Using PBEsol in Quantum ESPRESSO, we calculated the surface energy for one candidate at a time in order to find which of 10 films that contain tungsten reaches 3.31 J/m² within 0.06 J/m². For reference, the previously calculated mean nearest-neighbour distance of each candidate is given in the table.

| candidate | crystal structure | film | mean nearest-neighbour distance (Å) |
|---|---|---|---|
| Ta2Co9W(0001) | R-3m | 18.4 Å | 2.45 |
| AgW2(001) | Fmmm | 20.8 Å | 2.69 |
| HfWN2(11-20) | P-6m2 | 5.8 Å | 2.08 |
| W4Mo(100) | C2/m | 6.4 Å | 2.61 |
| Ti2NbW3C6(010) | C2/m | 4.6 Å | 2.09 |
| WMo2(010) | Fmmm | 6.7 Å | 2.66 |
| WMo4(010) | Fmmm | 4.4 Å | 2.55 |
| W2MoSi6(001) | Fmmm | 6.8 Å | 2.54 |
| SrWO4(001) | I4_1/a | 5.9 Å | 1.91 |
| WP(11-20) | WC type | 8.0 Å | 2.41 |

Earlier data for films that contain tungsten suggest that the mean nearest-neighbour distance and the surface energy vary together: where the mean nearest-neighbour distance is larger, the surface energy is mostly higher as well. The choice of candidates followed this pattern. The first candidate, HfWN2(11-20), gave a surface energy of 2.70 J/m². Since the value was too low, Ti2NbW3C6(010) was calculated next, its mean nearest-neighbour distance of 2.09 Å being larger. The result was 3.33 J/m². This crystal thus satisfies the target of 3.31 J/m² and concludes the search.